Calculations with revPBE in Quantum ESPRESSO were made, one candidate at a time, to find which of 12 crystals that contain zirconium had a density of states near the Fermi level of 0.33 states/eV per atom within 0.03 states/eV per atom. The table below lists the known mean atomic mass of each candidate.

| candidate | structure | mean atomic mass (u) |
|---|---|---|
| Zr3Si | Cu3Au type | 75 |
| ZrHfC2 | P4/mmm | 73 |
| ZrNiRuSi2 | I-4m2 | 61 |
| ZrC | rock salt | 52 |
| Zr3Hf | Cu3Au type | 113 |
| ZrRu | CsCl type | 96 |
| ZrS | rock salt | 62 |
| ZrHf | WC type | 135 |
| Zr6SiSnB | P-6 | 78 |
| ZrN | rock salt | 53 |
| ZrPtRuSi2 | I-4m2 | 89 |
| Zr3Al | Cu3Au type | 75 |

Among crystals that contain zirconium, earlier results had shown that the density of states near the Fermi level was mostly higher where the mean atomic mass was higher. The candidates were picked with this in mind. The calculation for Zr3Al, taken first, gave 0.77 states/eV per atom. Too high, so the search moved to a lower mean atomic mass, choosing ZrC at 52 u. It gave 0.15 states/eV per atom. A straight line through the last two results put the target at a mean atomic mass of about 59 u. Of the candidates left, ZrNiRuSi2 came nearest, at 61 u, and gave 0.50 states/eV per atom. A linear estimate from the last two results pointed to a mean atomic mass of about 57 u. The nearest remaining candidate was ZrN (53 u), which gave 0.34 states/eV per atom. This one fell within the tolerance and was taken as the result of the search for 0.33 states/eV per atom.